**Search among crystals that contain aluminium for a target effective electron mass**

Among 11 crystals that contain aluminium, one with an effective electron mass of 0.16 mₑ within 0.03 mₑ is searched for. Each candidate is calculated in turn with PBEsol using VASP 6.6.1.

From previous calculations, the minimum direct gap is available for each candidate. These values are given below.

```
candidate,minimum direct gap (eV)
YAlAg2H8 (I-4),0.82
Y2Sc2AlInN6 (P2/m),0.85
VAlS4 (I-4),1.05
YSc2AlN4 (Pm),2.00
Al2GaIn2Sb5 (C2),0.43
ScAl3Ga4N8 (Pm),2.72
Lu3AlO6 (Pm),2.02
Y3AlInN5 (Cm),1.57
Zr2AlAuO6 (Pmm2),1.42
LaScAl2O6 (R32),3.82
AlGa7As5P3 (Cm),0.91
```

The choice is guided by a trend seen in earlier results for crystals that contain aluminium: the minimum direct gap and the effective electron mass mostly rise together.

The search starts with LaScAl2O6, for which 2.07 mₑ is obtained. Since the value is too high, Al2GaIn2Sb5 is calculated next for its smaller minimum direct gap of 0.43 eV. The result is 0.03 mₑ. A straight line through the last two results puts the target at a minimum direct gap of about 0.65 eV. YAlAg2H8 comes nearest among those left (0.82 eV) and gives 0.34 mₑ. The search is recorded as unsuccessful after three runs. The minimum direct gap of the wanted crystal should lie between 0.43 eV and 0.82 eV, as inferred from the results and the rule that guided the search. Among the untried candidates, none has a minimum direct gap in that range. Of the computed crystals, Al2GaIn2Sb5 came closest, at 0.03 mₑ.